Goal: a bulk modulus of 169 GPa (tolerance 6 GPa) among 17 crystals with the half-Heusler structure. Method: PBE in VASP 6.6.1, one candidate per run.

Earlier calculations provide the mean nearest-neighbour distance for all candidates. I list them here.

| candidate | mean nearest-neighbour distance (Å) |
|---|---|
| TaNiSi | 2.45 |
| NaLiSe | 2.81 |
| AlGaAu | 2.64 |
| NiPdSi | 2.42 |
| NiPtSi | 2.43 |
| GaInPt | 2.71 |
| YInPd | 2.90 |
| TiCoSb | 2.55 |
| LiMgBi | 2.84 |
| AlNiCu | 2.42 |
| HfPtSi | 2.64 |
| TiNiSi | 2.41 |
| CaMgSi | 2.92 |
| MnPtSb | 2.70 |
| AgHgO | 2.56 |
| AlInPd | 2.70 |
| ZrCoP | 2.47 |

Among crystals with the half-Heusler structure, earlier results indicate that a larger mean nearest-neighbour distance usually comes with a lower bulk modulus. This tells me which candidate to try.

Starting candidate: NiPtSi, result 188 GPa. The result is above the target. Next came ZrCoP, with a larger mean nearest-neighbour distance of 2.47 Å, which gave 167 GPa. This crystal is the one I was looking for.